To find a crystal with a minimum direct gap of 2.7 eV within 0.1 eV among 10 crystals of space group P6_3mc that contain selenium, candidates are calculated one after another with HSE06@PBE in GPAW 26.7.0. The calculations rest on structures relaxed earlier with PBE.

The table gives the known mean atomic mass of every candidate.

| candidate | mean atomic mass (u) |
|---|---|
| CdHSeCl | 56.96 |
| Zn2SeS | 60.45 |
| MgCd2Se3 | 81.01 |
| MgSe | 51.64 |
| Mg3Te2Se | 67.85 |
| MgCdSe2 | 73.66 |
| ZnSe | 72.18 |
| CdSe | 95.69 |
| MgZnSe2 | 61.91 |
| MgBeSe2 | 47.81 |

The choice is guided by earlier results for crystals of space group P6_3mc that contain selenium: in these, a higher mean atomic mass mostly comes with a smaller minimum direct gap.

1. The search opens with ZnSe, at 2.1 eV.
2. The next candidate, Zn2SeS, has a lower mean atomic mass of 60.45 u, chosen because the last result was too low. Its result is 2.4 eV.
3. Joining the last two points by a straight line gives about 48.72 u as the mean atomic mass for the target. Among those left, MgBeSe2 at 47.81 u is nearest, with a result of 3.6 eV.
4. A linear estimate from the last two results places the target near a mean atomic mass of 57.29 u. The closest remaining candidate is CdHSeCl (56.96 u), which yields 2.6 eV.

This is the crystal sought, and the search ends.